At which thickness of a film with (110) faces does the minimum direct gap of ZnO (zinc blende) reach 1.240 eV, within 0.020 eV? I answered this with PBE calculations in CP2K 2026.2. The only settings available for runs are 4.9, 6.5, 8.2 and 9.8 Å.

I started at 6.5 Å, which gives 1.375 eV. Too high so far. With only one point the direction is unclear, so the second run is at 9.8 Å, giving 1.162 eV.

The runs at 6.5 Å and 9.8 Å bracket the target. At 8.2 Å, which lies between them, the result is 1.250 eV. That is close enough to 1.240 eV, so I ended the search here.